For AlN (wurtzite), I searched for the biaxial strain in the (11-20) plane that sets its mean nearest-neighbour distance to 1.8757 Å, within 0.0010 Å, using PBEsol in VASP 6.6.1. I could only run the calculations at -2.4, -1.6, -0.8 and 0 %, so the answer has to come from those settings.

I started at -0.8 % and got 1.8832 Å. So far the value was too high. It is well established that stretching a crystal usually moves its atoms apart, so the next setting to try was -2.4 %, and it gave 1.8690 Å. The linear estimate from the last two runs is about -1.65 %. The nearest setting I can use is -1.6 %, which gives 1.8758 Å. That is close enough to the target of 1.8757 Å, so the search ends after three runs.

The following table collects each of the runs mentioned so far, from first to last.

| strain (%) | mean nearest-neighbour distance (Å) |
|---|---|
| -0.8 | 1.8832 |
| -2.4 | 1.8690 |
| -1.6 | 1.8758 |